**Screening carbon-doped crystals for a crystal with a given substitution energy**

Which of 13 carbon-doped crystals has a substitution energy of 3.4 eV, within 0.1 eV? We calculate the substitution energy one candidate at a time with PBE in the unnamed plane-wave code. The candidates and their change in volume per atom, as found in earlier calculations, are these:

| candidate | crystal structure | defect | change in volume (%) |
|---|---|---|---|
| Hf2TiNb3N6 | P3m1 | C-doped, cell of 48 atoms | 0.230 |
| Sc2InN3 | Immm | C-doped, cell of 30 atoms | 0.801 |
| AlGaIn5N7 | R3m | C-doped, cell of 42 atoms | 0.268 |
| HfGe5N8 | Pm | C-doped, cell of 28 atoms | 1.234 |
| Sr6GaN5 | P6_3/mcm | C-doped, cell of 24 atoms | 0.945 |
| HfTiSbP | P6_3mc | C-doped, cell of 32 atoms | -1.833 |
| GaN | zinc blende | C-doped, cell of 32 atoms | 0.678 |
| AlW2N | P6_3/mmc | C-doped, cell of 32 atoms | 0.214 |
| Si3Ge3N8 | P-6 | C-doped, cell of 42 atoms | 0.885 |
| InN | wurtzite | C-doped, cell of 36 atoms | 0.477 |
| ZrB2 | P6/mmm | C-doped, cell of 24 atoms | -0.982 |
| Y2ScAlN4 | R-3m | C-doped, cell of 32 atoms | 0.865 |
| Nb2AsP | Imm2 | C-doped, cell of 36 atoms | -1.903 |

The choice is guided by earlier results for carbon-doped crystals, where a larger change in volume per atom mostly went along with a higher substitution energy.

We start with C-doped GaN. Its substitution energy comes out as 3.2 eV. That's too low, so next is a crystal with a larger change in volume per atom: C-doped Y2ScAlN4, at 0.865 %. It gives 3.4 eV. The result is close enough to 3.4 eV, so we have found the crystal we were after.